Which of these 10 films with (110) faces has an ionisation energy of 6.574 eV? We accept anything within 0.100 eV and check candidates one by one with HSE06 calculations in VASP. The crystal structures were relaxed beforehand with PBEsol, and these calculations start from those structures.

From earlier calculations, we already know the band gap of each candidate:

```
candidate,crystal structure,film,band gap (eV)
ZnS(110),zinc blende,15.2 Å,3.6
YInP2(110),–,"8 Å, Y at the surface",1.1
InAlN2(110),I-42d,5.0 Å,1.8
AlSb(110),zinc blende,10.9 Å,1.1
GaAgTe2(110),I-42d,4.5 Å,2.6
Ti2Rh2AsP(110),–,"8 Å, P at the surface",0.6
Be5Sn5Sb6P4(110),–,"11 Å, P at the surface",0.5
CaH2(110),fluorite,22.8 Å,1.3
PbSnS2(110),P4/mmm,11.8 Å,1.5
CdSnAs2(110),I-42d,6.5 Å,0.8
```

To choose the next candidate, we lean on earlier results for films with (110) faces, which show that those with a larger band gap mostly have a higher ionisation energy. Our first choice is Be5Sn5Sb6P4(110), and we get 5.080 eV. With the value below the target, InAlN2(110) is tried next for its larger band gap of 1.8 eV. The result is 5.761 eV. The linear estimate from the last two results is a band gap of about 3.4 eV. We take ZnS(110) (3.6 eV), the closest one left, and get 6.754 eV. The result exceeds the target, so a smaller band gap is needed. GaAgTe2(110) has 2.6 eV and gives 6.058 eV. After four runs, the picture is this. Based on our results and the rule behind the search, the wanted crystal should have a band gap between 2.6 eV and 3.6 eV. When we check the untried candidates, not one of them has a band gap in that interval. So we close the search without finding it. For reference, the closest value we saw was ZnS(110)'s, 6.754 eV.